The aim here is to find the share of Rh replaced by Sb at which Rh3Se8 (R-3) has a density of 7.49 g/cm³, to within 0.08 g/cm³, using PBEsol in VASP. The choice is restricted to the settings 0, 33.3, 66.7 and 100 %, since runs are possible at these values only.

A first calculation at 100 % yields 5.80 g/cm³. With the first run already at an end of the range and its value too low, there was just one direction left to go. Moving that way to 33.3 % gave 6.88 g/cm³. We are heading in the right direction but are not there yet. A run at 0 %, further along, gives 7.45 g/cm³. This is close enough to the target of 7.49 g/cm³, within the tolerance, and the search ends after three runs.